Search for the volume per atom that gives K2S (antifluorite) a target band gap

At which volume per atom does K2S (antifluorite) have a band gap of 2.31 eV? A deviation of up to 0.02 eV is accepted. The search uses revPBE calculations run in VASP. Calculations can be performed at 33.646, 35.091, 35.822, 36.553, 37.284 and 38.015 Å³ and at no other setting.

The first run is made at 33.646 Å³. It gives 2.63 eV. Run 1 used the outermost setting. The value was above the target. Settings past this end do not exist. The search therefore continues inward with 35.091 Å³. This run gives 2.52 eV.

The last two results define a straight line. It meets the target near 37.85 Å³. The next run is at 38.015 Å³, the nearest available setting, and gives 2.31 eV. The target of 2.31 eV is met within the tolerance. The search stops here.